# Finding a crystal with a chosen mean nearest-neighbour distance among crystals that contain copper

There are 12 crystals that contain copper to choose from. The target is a mean nearest-neighbour distance of 2.2406 Å, with a tolerance of 0.0300 Å. The candidates are calculated one after another with rSCAN in GPAW.

The following table gives the mean atomic mass of each candidate, which is already known.

```
candidate              mean atomic mass (u)
CuAgPdSn (Pmn2_1)                     99.14
Cu2Se (Pn-3m)                         68.69
CuO (rock salt)                       39.77
ZnCu (CsCl type)                      64.46
ScAlCu2O4 (P-3m1)                     32.88
AlCuPt (half-Heusler)                 95.20
CuPd (CsCl type)                      84.98
ScInCu2 (Heusler)                     71.72
TaCu3Se4 (P-43m)                      85.93
Cu6SeS5 (Cm)                          51.71
CuO (zinc blende)                     39.77
Al2Cu (antifluorite)                  39.17
```

Earlier results for crystals that contain copper show a trend. Those with a higher mean atomic mass mostly have a larger mean nearest-neighbour distance. We use this to guide the choice. I started with CuAgPdSn. The calculation gives 2.7635 Å. The last result is above the target. So I looked for a lower mean atomic mass. Cu6SeS5 has a mean atomic mass of 51.71 u and gives 2.2173 Å. This crystal meets the target. No further candidates need to be checked.